Task: among 9 crystals that contain silicon, find one with a band gap of 4.83 eV ± 0.20 eV. Each candidate is calculated separately with MS2 in GPAW. All crystal structures had been relaxed with r2SCAN before these calculations. The mean atomic mass of each candidate, known beforehand, is listed below.

| candidate | structure | mean atomic mass (u) |
|---|---|---|
| TiSi3O8 | P3m1 | 21.7 |
| CoNiPt2Si4 | Pm | 77.5 |
| Si7C | I-42m | 26.1 |
| SiSn | zinc blende | 73.4 |
| SiSn | R-3m | 73.4 |
| Si4GeSn2C | Cm | 54.3 |
| CoNi2PtSi4 | Pm | 60.5 |
| SiGe3 | R3m | 61.5 |
| HfSiO4 | P321 | 45.1 |

In earlier results for crystals that contain silicon, mean atomic masses and band gaps mostly move in opposite directions: a higher mean atomic mass, a smaller band gap. The selection follows this trend.

1. We start with CoNiPt2Si4 and obtain 0.00 eV.
2. Since that is too low, Si7C, with a lower mean atomic mass of 26.1 u, is next. Result: 0.81 eV.
3. The value falls short of the target, so the next candidate has a lower mean atomic mass. TiSi3O8, at 21.7 u, gives 4.69 eV.

This crystal matches the target value 4.83 eV, so the search stops after three runs.